# Selection of a crystal from crystals of space group P4mm by its density of states near the Fermi level

The question is which of 10 crystals of space group P4mm has a density of states near the Fermi level of 0.53 states/eV per atom, within 0.01 states/eV per atom. The density of states near the Fermi level is calculated for one candidate at a time with LAK in VASP. Structural relaxation was done separately with PBE, and the relaxed structures were used as input.

Already known for each candidate is the mean atomic mass, as listed here:

```
candidate,mean atomic mass (u)
MnGaNiAg,73
Zn2HgAsP,87
InCuO2,53
KTaFeBiO6,58
Hf2ZnPt,154
Co2Cu4PdPt,84
MnCdNiAg,83
AlNiCuW,83
TiAlCoIr,82
Zr2ZnPt,111
```

Earlier results for crystals of space group P4mm indicate that those with a higher mean atomic mass mostly have a higher density of states near the Fermi level, and the choice was guided by this.

Starting with InCuO2, a value of 0.36 states/eV per atom is found. The value is too low. A candidate with a higher mean atomic mass, Co2Cu4PdPt at 84 u, was calculated next and yields 0.67 states/eV per atom. Taking the last two results as a straight line, the target corresponds to a mean atomic mass of roughly 70 u. MnGaNiAg (73 u) is the nearest remaining candidate, and 0.51 states/eV per atom is obtained for it. The linear estimate based on the last two points gives a mean atomic mass of about 74 u. Among the candidates not yet calculated, TiAlCoIr is closest at 82 u. It gives 0.32 states/eV per atom. The result for TiAlCoIr moved away from the target, against the rule of thumb, so mean atomic mass is evidently not all that matters. The search is continued. As the result is below the target, MnCdNiAg was chosen next for its higher mean atomic mass (83 u). This gives 0.52 states/eV per atom. This crystal is thus the one that was sought, found after five runs.